Which strain along the line at right angles to a shortest lattice vector under uniaxial stress brings the electron affinity of WSeS (single layer) to 3.22 eV? We accept results within 0.01 eV. Each run is done with GPAW at the PBE0@PBE level. The geometries come from an earlier relaxation with PBEsol. Runs can be done at 0, +1, +2 and +3 % and nowhere else. Any answer has to come from one of these settings.

At +2 %, the first calculation gives 3.16 eV. The result lies below the target. A second run at +1 % should show the direction. It gives 3.09 eV. A linear estimate from the last two points puts the target near +2.9 %. We run +3 %, the closest setting. It gives 3.23 eV. This matches 3.22 eV within the tolerance. No further runs are needed.